**Searching crystals of space group R3m for a target elastic constant C33**

Among 12 crystals of space group R3m, one with an elastic constant C33 of 102.83 GPa, within 10.00 GPa, is sought. Each candidate gets a separate MACE-MPA-0 calculation in MACE 0.3.16. From earlier calculations, the candidates have the following mean nearest-neighbour distances:

```
candidate    mean nearest-neighbour distance (Å)
TaCo3CuW                                  2.4925
ZnSnSeS                                   2.5258
KAgIBr                                    3.0979
In5AsP4                                   2.5926
BSbN2                                     1.7358
Zn4Cd3HgSe8                               2.5424
BaTiNi2Sb2                                2.5996
Zn3PbS4                                   2.4153
NaAgIBr                                   2.9843
VCoNiSi3                                  2.3421
In4CdAs4Te                                2.6975
RbAgIBr                                   3.1353
```

In earlier results for crystals of space group R3m, those with a larger mean nearest-neighbour distance mostly have a lower elastic constant C33. The choice of candidate follows this trend. The first candidate is KAgIBr, with an elastic constant C33 of 27.67 GPa. Since the result lies below the target, NaAgIBr comes next, with a smaller mean nearest-neighbour distance of 2.9843 Å. Its value is 31.19 GPa. The value falls short of the target, which points to a smaller mean nearest-neighbour distance. In4CdAs4Te, with 2.6975 Å, gives 88.86 GPa. Drawing a straight line through the two latest points gives a mean nearest-neighbour distance near 2.6280 Å, so BaTiNi2Sb2 (2.5996 Å) is next. It gives 101.20 GPa. The search ends here. This crystal meets the target of 102.83 GPa.